The question was at which biaxial strain in the (100) plane the electronic permittivity of SnSiO4 (Cmmm) reaches 4.12, within 0.01. We answered it with PBE calculations in the unnamed plane-wave code. Calculations could be set up at -1.6, -0.8, 0, +0.8 and +1.6 % and at no other settings.

The search began at +0.8 %. The result was 4.26.

Because the value was too high and one run gave no direction, we made a second run at -0.8 %. It came out at 4.14.

Still short of the target, though moving the right way. We went on to -1.6 %, which gave 4.09.

We found no setting that hit 4.12 within the tolerance. The neighbouring settings -1.6 % and -0.8 % fell on either side of it, and the closer result came from -0.8 %, at 4.14. A straight line through both results crossed the target near -1.12 %.